## Finding the biaxial strain in the (111) plane at which Si3SnC4 (P-43m) has the desired volume per atom

For Si3SnC4 (P-43m), the biaxial strain in the (111) plane is sought at which the volume per atom equals 11.667 Å³ to within 0.020 Å³. The calculations use MACE-MPA-0 in MACE 0.3.16. Only the settings -1, -0.5, 0, +0.5 and +1 % are available for runs.

The first run, at 0 %, gives 11.766 Å³.

The value obtained is too high. Physically, stretching a crystal usually gives it more volume. The search accordingly proceeds to -0.5 %, with a result of 11.672 Å³.

This agrees with the target of 11.667 Å³ within the tolerance. The search stops.